A volume per atom of 37.01 Å³, within 0.60 Å³, is sought among 8 crystals that contain bromine. Candidates are calculated one after another with LDA in SIESTA 5.4.2.

The mean atomic mass is already available for each candidate. It is shown in the table.

```
candidate	mean atomic mass (u)
TiBrO (Pmmn)	48
MgSnPbBr6 (P312)	92
Cs2ZrI5Br (I4mm)	119
Rb3Ge3I6BrCl2 (Cm)	92
Cu4Br3Cl (P-43m)	66
Ba2BrN (R-3m)	92
MgIBr (P3m1)	77
AlPd3Bi2Br2 (I-4m2)	116
```

Earlier results for crystals that contain bromine show that those with a higher mean atomic mass mostly have a larger volume per atom. This trend guided the choice of candidates.

The search begins with TiBrO, which gives 16.73 Å³. The result is below the target. So the next candidate has a higher mean atomic mass: AlPd3Bi2Br2, at 116 u. It gives 21.98 Å³. The result is too low. The next crystal, Cs2ZrI5Br, has a higher mean atomic mass of 119 u. It yields 37.14 Å³. This crystal is the one sought. The search needed three runs in total.